### Finding the strain along [001] under uniaxial stress at which Pb2SeS (P2_1/m) reaches a target density

The question here is at which strain along [001] under uniaxial stress the density of Pb2SeS (P2_1/m) reaches 7.540 g/cm³, within 0.005 g/cm³. Calculations with MACE-MPA-0 in MACE are used to answer it. Only the settings -2.4, -1.2, 0, +1.2 and +2.4 % were available for the runs.

A first run is made at 0 % and gives 7.588 g/cm³. It is known that stretching a crystal usually lowers its density. With the present value too high, the next run therefore uses +2.4 %, which yields 7.537 g/cm³.

Here the tolerance is met, and the search stops after two runs in total. Interpolating between the runs gives about +2.26 % as the setting for exactly 7.540 g/cm³.